For Al5GaN6 (P31m), we search for the biaxial strain in the (10-10) plane that yields a band gap of 6.07 eV within 0.02 eV, running PBE0@PBE calculations in GPAW. A prior relaxation with LDA supplies the crystal structures for these calculations. Runs are available at -1, 0, +1 and +2 % and at no other settings.

At 0 %, the first calculation yields 5.97 eV.

The first value is too low, but the way up is not yet clear. A run at -1 % gives 6.06 eV. The value now falls within the tolerance, which ends the search after two runs.